At which thickness of a film with (111) faces does the mean nearest-neighbour distance of Mg2Sn (antifluorite) come to 2.8772 Å, within 0.0020 Å? This is determined with SevenNet-l3i5 in SevenNet 0.13.0. Calculations are available only at 3.9, 7.8, 11.7 and 15.6 Å.

At 15.6 Å, the first run yields 2.9156 Å. With the first run at an end of the range and its value too high, the remaining candidates all lie on one side. 7.8 Å comes next and yields 2.8837 Å. The step was in the right direction but too short. Going further, to 3.9 Å, gives 2.8760 Å. The target of 2.8772 Å is thus met within tolerance, after three runs.